The question addressed here is which of 10 crystals with the Heusler structure has a density of 8.2 g/cm³, within 0.2 g/cm³. The density is calculated for one candidate at a time with PET-OMAD-S in UPET 0.3.1.

Each candidate's mean atomic mass has been determined previously and is shown below.

```json
[
  {"candidate": "LiZn2Rh", "mean atomic mass (u)": 60.2},
  {"candidate": "Ba2AgSb", "mean atomic mass (u)": 126.1},
  {"candidate": "LiPd2Si", "mean atomic mass (u)": 62.0},
  {"candidate": "Li2InSn", "mean atomic mass (u)": 61.9},
  {"candidate": "ZrZnIr2", "mean atomic mass (u)": 135.3},
  {"candidate": "ScInNi2", "mean atomic mass (u)": 69.3},
  {"candidate": "ScInPd2", "mean atomic mass (u)": 93.2},
  {"candidate": "VInFe2", "mean atomic mass (u)": 69.4},
  {"candidate": "TiVRu2", "mean atomic mass (u)": 75.2},
  {"candidate": "NbWMo2", "mean atomic mass (u)": 117.2}
]
```

The choice of candidates rests on earlier findings for crystals with the Heusler structure, according to which their mean atomic masses and densities mostly increase together.

Starting with LiZn2Rh, the calculated density amounts to 7.7 g/cm³.

As the result is too low, Li2InSn is chosen next, its mean atomic mass of 61.9 u being higher. It produces 5.4 g/cm³.

Against the expectation from the rule of thumb, Li2InSn gives a value further from the target. The mean atomic mass is therefore not the sole factor, and the search proceeds. As the result is too low, TiVRu2 is chosen next, its mean atomic mass of 75.2 u being higher. It produces 9.2 g/cm³.

The last two results, taken along a straight line, suggest a mean atomic mass near 71.7 u. Among those not yet calculated, VInFe2 comes closest at 69.4 u. Its result is 9.0 g/cm³.

The value lies above the target. The next candidate is therefore LiPd2Si, with a lower mean atomic mass of 62.0 u, and its calculation yields 8.2 g/cm³.

Accordingly, this is the crystal sought, and no further candidates need to be examined.